We look among 10 silicon-doped crystals that contain gallium for one whose substitution energy equals 0.41 eV to within 0.09 eV. Each candidate in turn receives a PBEsol calculation in VASP 6.6.1.

The following table gives, for every candidate, the change in volume per atom known from earlier calculations.

```
candidate    crystal structure                      defect  change in volume (%)
Ga3InN4                   P3m1  Si-doped, cell of 32 atoms                  -0.7
Al2GaSb3                  P3m1  Si-doped, cell of 24 atoms                  -2.2
GaIn5As2N4                P31m  Si-doped, cell of 36 atoms                  -0.3
V3Ga3N8                     Pm  Si-doped, cell of 28 atoms                   1.7
Al2GaP3                   Imm2  Si-doped, cell of 30 atoms                   0.7
AlGaIn2N4                 P3m1  Si-doped, cell of 32 atoms                   0.1
Li2GaIr                  F-43m  Si-doped, cell of 32 atoms                  -0.8
Al3Ga                     Cmmm  Si-doped, cell of 32 atoms                  -0.4
AlGa2As2P                I-4m2  Si-doped, cell of 30 atoms                  -0.3
Al2Ga2Sb3As                R3m  Si-doped, cell of 32 atoms                   0.1
```

Among silicon-doped crystals that contain gallium, a larger change in volume per atom mostly goes with a higher substitution energy, as earlier results show. The search uses this relation to choose its candidates.

For Si-doped Ga3InN4, our first candidate, the calculation yields -0.48 eV.

Too low a value calls for a larger change in volume per atom. With 0.1 %, Si-doped Al2Ga2Sb3As fits, and its calculation yields 1.14 eV.

Since the result exceeds the target, the next candidate has a smaller change in volume per atom. We take Si-doped Al3Ga (-0.4 %) and find 0.44 eV.

The result meets the target of 0.41 eV, so this crystal is the one sought.